The density of TaVNi6 (Pmm2) as a function of the biaxial strain in the (010) plane

Calculations with UPET, using PET-OMat-S, are employed to determine the biaxial strain in the (010) plane at which the density of TaVNi6 (Pmm2) equals 10.26 g/cm³ to within 0.03 g/cm³. Calculations are, however, available only at 0, +1.2, +2.4 and +3.6 %, so the answer must be drawn from these settings alone.

We begin at 0 %, which gives 10.33 g/cm³. Because stretching a crystal usually lowers its density, a value that is too high indicates which side of the range to explore. The next run, at +2.4 %, yields 10.01 g/cm³. The target lies between the results at 0 % and +2.4 %, so the next run is at +1.2 %, between the two. It gives 10.17 g/cm³. Although the target of 10.26 g/cm³ is bracketed by the results for 0 % and +1.2 %, two neighbouring settings, it is not matched within the tolerance by either. The best available is 0 %, at 10.33 g/cm³. A linear estimate places the target at about +0.5 %.

The calculations just described are summarised, run by run and in the order performed, in the following table.

```
strain (%)  density (g/cm³)
0                     10.33
2.4                   10.01
1.2                   10.17
```